# Which strain along [001] under uniaxial stress brings the volume per atom of TiN (rock salt) to a set value?

We look for the strain along [001] under uniaxial stress that brings the volume per atom of TiN (rock salt) to 9.65 Å³, with a tolerance of 0.01 Å³. Each run uses PET-MAD-S 1.6 in UPET. For this task, you pick your runs from -0.8, 0, +0.8 and +1.6 % and from nothing else.

At 0 %, the first calculation yields 9.54 Å³. So far the result is too low. We know that stretching a crystal usually gives it more volume. This tells us which side to search, and the next run uses +0.8 %, which gives 9.59 Å³. A straight line through the two latest points meets the target at roughly +1.76 %. At +1.6 %, the nearest setting, the result is 9.64 Å³. With this result the search is complete.